## Target bulk modulus among crystals that contain gallium

Among 16 crystals that contain gallium, one with a bulk modulus of 56.2 GPa (tolerance 7.0 GPa) is sought. Each candidate is calculated in turn with PET-OMAD-S in UPET 0.3.1.

From earlier calculations, the candidates have the following formation energies.

| candidate | structure | formation energy (eV/atom) |
|---|---|---|
| AlGa3Te2S4 | Cm | -0.64 |
| AlGaIn2S6 | R3 | -0.68 |
| Hf3Ga2Cu4 | P-62m | -0.34 |
| TiGa3 | I4/mmm | -0.43 |
| NbGaGeC | R3m | 0.28 |
| AlGa2In2Sb5 | R3m | -0.09 |
| SrGa3Pt | I4mm | -0.69 |
| Al2GaSb2As | P3m1 | -0.19 |
| Al3Ga3Sb5P | Cm | -0.15 |
| Al2GaInN4 | P-42m | -0.85 |
| Y2Sc4AlGaN8 | Fmmm | -1.61 |
| Sc4Al3GaN8 | Pm | -1.50 |
| Al2GaInSe6 | R3 | -0.60 |
| Ga6As5N | P31m | -0.28 |
| GaCuSeS | Cc | -0.53 |
| ScAlGaN3 | I4mm | -1.14 |

Earlier results for crystals that contain gallium show that those with a higher formation energy mostly have a lower bulk modulus. This guides the choice.

First: AlGaIn2S6, giving 85.0 GPa. The result is too high. TiGa3, with the higher formation energy of -0.43 eV/atom, follows and gives 104.8 GPa. TiGa3 contradicts the rule of thumb, moving away from the target. The formation energy is not all that counts, and the search goes on. To come down, the search turns to a higher formation energy: AlGa2In2Sb5 (formation energy -0.09 eV/atom) yields 43.4 GPa. A linear estimate places the target near a formation energy of -0.16 eV/atom. Of the remaining candidates, Al3Ga3Sb5P (-0.15 eV/atom) is closest and yields 52.9 GPa. This crystal is therefore the answer, found after four runs.